This part of the data set asks which of 10 crystals that contain barium has a shear modulus of 72 GPa, within 2 GPa. The shear modulus is calculated for one candidate at a time with SevenNet-0 in SevenNet. For each candidate, the volume per atom is already known from previous calculations. These values are listed below.

```
candidate	structure	volume per atom (Å³)
BaZrO2	R3m	21.03
BaTiSO2	Pm	18.33
BaHfSO2	P4/mmm	18.21
BaSrPb2O6	P4/mmm	16.16
Ba4Zr2SnPbO12	I4/mmm	15.46
K2BaGeO4	I-4	20.98
BaHf2SnO6	Pmm2	14.76
Ba2NbInO6	Amm2	15.28
Ba2ZnS3	P-6	37.68
Ba2TiPbO6	Amm2	15.30
```

Within crystals that contain barium, previous results show an opposite trend between the two properties: as the volume per atom increases, the shear modulus mostly decreases. The next candidate is chosen with this in mind.

The first candidate is Ba4Zr2SnPbO12, and its shear modulus comes out as 77 GPa.

To bring the result down, the search picks a crystal with a larger volume per atom: BaHfSO2 (18.21 Å³). It gives 71 GPa.

This crystal fits the search, and no further candidates are needed.